### Setting the volume per atom of TaNbP2 (Cm) by share of P replaced by As

The task is to determine the share of P replaced by As that brings the volume per atom of TaNbP2 (Cm) to 16.1 Å³ within 0.1 Å³. All runs use r2SCAN in GPAW 26.7.0. The set of permitted settings is 0, 16.7, 50, 83.3 and 100 %. Runs outside this set are not possible.

Starting at 0 %, the calculation gives 15.9 Å³.

The first run used an end setting of the range and the result was too low. Only settings on one side remain. The next run uses 16.7 %, which gives 16.1 Å³.

The result meets the target of 16.1 Å³ within tolerance. The search ends after two runs.